Calculations with PBE in GPAW are carried out at several settings of strain along [010] under uniaxial stress in order to determine where the band gap of Si2GeSnO8 (Pmmm) reaches 2.218 eV, within 0.007 eV. Prior to these calculations, all structures were relaxed with PBEsol. Calculations are available only at the following settings: 0, +0.8, +1.6 and +2.4 %.

Starting at +0.8 %, the value obtained is 2.313 eV. This is too high. Since a single run does not show in which direction to move, a second run is made at 0 %, giving 2.362 eV. Fitting a straight line to the two most recent runs gives an estimate of about +2.35 %. The nearest setting that can be used is +2.4 %, where the result is 2.220 eV. This result is within the tolerance, and the search ends after three runs.